Finding the biaxial strain in the (001) plane that gives TaNbO5 (P2/m) a chosen volume per atom

The task is to find the biaxial strain in the (001) plane at which TaNbO5 (P2/m) has a volume per atom of 13.87 Å³, within 0.02 Å³, using PBEsol in VASP. The choice is limited to -1.5, -0.75, 0, +0.75 and +1.5 %, since runs are possible only there.

A first run at 0 % yields 13.77 Å³. +0.75 % comes next and gives 13.88 Å³. It was chosen because the value so far is too low and stretching a crystal usually gives it more volume.

That lies close enough to the target of 13.87 Å³, and the search stops here. Between the runs, exactly 13.87 Å³ corresponds to about +0.682 %.